Which of the crystals that contain selenium has the desired band gap?

Which of 14 crystals that contain selenium has a band gap of 1.55 eV, within 0.10 eV? To find out, the band gap is calculated for one candidate at a time with PBEsol+U in Quantum ESPRESSO. The structures used here were not relaxed with the same method but had been relaxed beforehand with r2SCAN.

The mean atomic mass is already known for every candidate, and the table below lists it.

| candidate | structure | mean atomic mass (u) |
|---|---|---|
| BaCu2Se2 | I4/mmm | 84 |
| Hg5SeS4 | I-4m2 | 121 |
| MnCdSe2 | R3m | 81 |
| Zn5SeS4 | I-4m2 | 53 |
| GaAuSiSe4 | I-4 | 87 |
| TaCu3Se2S2 | Cmm2 | 74 |
| Zn5Se2S3 | R3m | 58 |
| Mg5SeS4 | I-4m2 | 33 |
| Hg5Se2S3 | R3m | 126 |
| GaCuSiSe4 | I-4 | 68 |
| GaAgSiSe4 | I-4 | 75 |
| TaCu3Se4 | P-43m | 86 |
| MgZnSe2 | R-3m | 62 |
| LiGaSiSe4 | I-4 | 60 |

Earlier results for crystals that contain selenium show that those with a higher mean atomic mass mostly have a smaller band gap. This trend guides the choice of which candidate to try next. We start with Mg5SeS4, for which the calculation gives 2.85 eV. Because the last value is too high, the next candidate should have a higher mean atomic mass. GaCuSiSe4, at 68 u, is chosen and yields 1.71 eV. From the last two points, a straight line reaches the target at a mean atomic mass of about 73 u. We therefore calculate TaCu3Se2S2, whose mean atomic mass of 74 u is closest, and obtain 1.88 eV. The calculation for TaCu3Se2S2 goes against the rule of thumb, since the result moved away from the target. Other factors besides the mean atomic mass matter, but we continue the search. Since the value lies above the target, we turn to a crystal with a higher mean atomic mass, namely BaCu2Se2 with 84 u, and obtain 0.56 eV. A linear estimate from the last two results places the target at a mean atomic mass of roughly 76 u. Among those left, GaAgSiSe4, with 75 u, is nearest, and its result is 1.55 eV. This crystal is therefore the one the search was looking for.